This section searches for the pressure at which Si5Ge6Pb (P3m1) has a density of 4.823 g/cm³, within 0.005 g/cm³. The runs use r2SCAN in the unnamed code. Results are available for 0, 0.5, 1 and 1.5 GPa, and nowhere in between.

The search opens with a run at 1.5 GPa, which gives 4.853 g/cm³. So far the result is too high, and pressure raises the density. This points to 1 GPa as the next setting. It gives 4.822 g/cm³. With the target of 4.823 g/cm³ met within the tolerance, the search ends. Between the runs, an interpolation places exactly 4.823 g/cm³ at about 1.016 GPa.